To find where the density of MgCdSeS (P3m1) comes to 4.447 g/cm³, within 0.020 g/cm³, we vary the pressure and calculate each setting with PET-OMAD-S in UPET. Only the settings 0, 1.5, 3 and 6 GPa are available for calculation.

At 0 GPa, the calculation returns 4.056 g/cm³. The value so far is too low. Since pressure raises the density, the next run moves to 1.5 GPa, which gives 4.166 g/cm³. A linear estimate places the target around 5.3 GPa. We take the nearest setting, 6 GPa, and obtain 4.450 g/cm³. This one is within the tolerance, and the search finishes.